## Crystals that contain yttrium: crystal with a given effective hole mass

Of 8 crystals that contain yttrium, one with an effective hole mass of 0.5 mₑ, within 0.1 mₑ, is sought. Each candidate is calculated in turn with PBEsol in GPAW. Structures: relaxed with r2SCAN before these calculations.

The minimum direct gap of each candidate is known from earlier calculations:

| candidate | minimum direct gap (eV) |
|---|---|
| Y2Mg3Bi4 (P-43m) | 1.3 |
| Y2Mg3As4 (P-43m) | 1.6 |
| YGa2InN4 (I-4) | 1.6 |
| YAlO3 (P3m1) | 2.9 |
| YScInN3 (C2/m) | 1.0 |
| YAlGa2N4 (I-4) | 2.5 |
| Y2O3 (P-3m1) | 4.4 |
| LuYTa2O8 (C2) | 4.2 |

For crystals that contain yttrium, earlier results indicate that minimum direct gap and effective hole mass mostly rise together: a larger minimum direct gap usually means a larger effective hole mass. The next candidate is picked on this basis.

Starting with Y2Mg3Bi4, the effective hole mass comes out as 0.3 mₑ. The result falls short of the target. Next: Y2Mg3As4, whose minimum direct gap is larger (1.6 eV). Result: 0.5 mₑ. The target is 0.5 mₑ, and this crystal meets it. Total: two runs.